# Finding the biaxial strain in the (11-20) plane that gives GaN (wurtzite) a chosen volume per atom

This section searches for the biaxial strain in the (11-20) plane that gives GaN (wurtzite) a volume per atom of 11.74 Å³, within 0.03 Å³, using PET-OMat-S+D3(BJ) in UPET 0.3.1. In this workflow the setting can take the values 0, +1.2, +2.4 and +3.6 % and nothing in between.

We start at +2.4 % and obtain 11.93 Å³. The current value is too high. Since stretching a crystal usually gives it more volume, the next setting has to lie on the side that corrects this, which is 0 %. It gives 11.52 Å³. From a straight line through the last two points, the target should lie near +1.3 %. The nearest setting we can use is +1.2 %, and it gives 11.72 Å³. This meets the target within the tolerance, and the search is complete after three runs.

Here is the full list of runs, kept in the same order as they were made.

| strain (%) | volume per atom (Å³) |
|---|---|
| 2.4 | 11.93 |
| 0 | 11.52 |
| 1.2 | 11.72 |